**Finding the pressure that gives Ga3AsP2 (P3m1) the wanted minimum direct gap**

For Ga3AsP2 (P3m1), I look for the pressure that brings the minimum direct gap to 1.48 eV, with a tolerance of 0.02 eV. Each run is a PBE+D3(BJ)+SOC calculation in GPAW. All structures come from an earlier relaxation with PBEsol. The settings at which I am able to carry out runs are 0, 2, 4, 6 and 8 GPa.

I begin at 0 GPa, which gives 1.22 eV. At the extreme setting I started from, the result was too low. With just one direction left open, 4 GPa is next, and it gives 1.44 eV. The last step went the right way but not far enough, so I go further, to 6 GPa. It gives 1.49 eV. This result lies within the tolerance of the target value, so no further run is needed.